Target: a Fermi velocity of 9.213 ×10⁵ m/s for TaB2 (P6/mmm), within 0.010 ×10⁵ m/s. Calculations with WC in FLEUR search over biaxial strain in the (11-20) plane. Structures were relaxed beforehand with PBEsol. Available settings for runs: -3, -2, -1 and 0 %, and none in between.

At -2 %, the result is 9.138 ×10⁵ m/s. The value falls short of the target, and the right direction is not yet clear. At -3 %, the result is 9.207 ×10⁵ m/s. The result lies within tolerance, and the search is complete after two runs.